## Finding the biaxial strain in the (110) plane that gives WSi2 (I4/mmm) a desired volume per atom

For WSi2 (I4/mmm), the biaxial strain in the (110) plane is sought at which its volume per atom comes to 13.640 Å³, within 0.020 Å³, by means of r2SCAN calculations performed with the unnamed plane-wave code. Calculations are available only at -0.5, 0, +0.5 and +1 %, so the answer can be given only in terms of these settings.

The search begins at 0 %, where the calculation yields 13.415 Å³.

It is established that stretching a crystal usually gives it more volume. As the value found up to this point is too low, the search continued at +0.5 %, where the calculation gave 13.528 Å³.

The last two runs, joined by a straight line, suggest that the target lies at about +1.00 %. The next run therefore uses +1 %, the nearest setting available, and gives 13.640 Å³.

The result is thus within the tolerance, which concludes the search after three runs.